For MoS3 (Pnma), the task is to find the biaxial strain in the (001) plane at which the minimum direct gap comes to 2.37 eV, give or take 0.01 eV. The runs were done with B3LYP in Quantum ESPRESSO 7.5. The structures were not relaxed with the same method. That step had been done with r2SCAN+rVV10 beforehand. Since the calculations can only be done at -1.2, 0, +1.2 and +2.4 %, the question really comes down to which of these settings gets closest.

A first run at 0 % gives 2.31 eV. The value is too low, but a single run cannot show which way the setting should change. A second run at -1.2 % gives 2.24 eV.

A linear estimate from the last two runs suggests +1.0 %. I ran the nearest available setting, +1.2 %, and got 2.37 eV. That is close enough to 2.37 eV, so no further runs were needed.